Goal: a volume per atom of 12.9 Å³, within 0.4 Å³. Candidates: 14 crystals that contain cobalt. Method: PBE in VASP 6.6.1, one candidate per run.

We already have the mean atomic mass for all candidates. They are listed here.

```
candidate   structure  mean atomic mass (u)
NbCo        CsCl type                  75.9
CoTc3            Imm2                  87.5
Ta2NbAlCo8       C2/m                  79.4
FeCoB2         Pmc2_1                  34.1
MnFeCoNi         P4mm                  57.1
FeCo2       CdI2 type                  57.9
CoCuAgPt         Pmmm                 106.4
Y2In8Co        P4/mmm                 105.0
LuCo4Ge2     P4_2/mnm                  79.4
Er2CoC4          Ibam                  63.1
V2CoP             I-4                  47.9
Hf10CoSb5        I422                 153.3
AlCoCu2          Cmmm                  53.3
HfNbCo2Si2     Pmc2_1                  74.2
```

We use a trend from earlier results. In crystals that contain cobalt, the volume per atom is mostly larger when the mean atomic mass is higher.

1. For FeCo2, the first candidate, the volume per atom is 11.2 Å³.
2. Too low. We move to a higher mean atomic mass and pick NbCo, whose mean atomic mass is 75.9 u. This gives 14.6 Å³.
3. A straight line through the last two results puts the target at a mean atomic mass of about 66.9 u. Of the remaining candidates, Er2CoC4 comes nearest (63.1 u). It gives 12.6 Å³.

The result is within the tolerance of the target. We have found the crystal.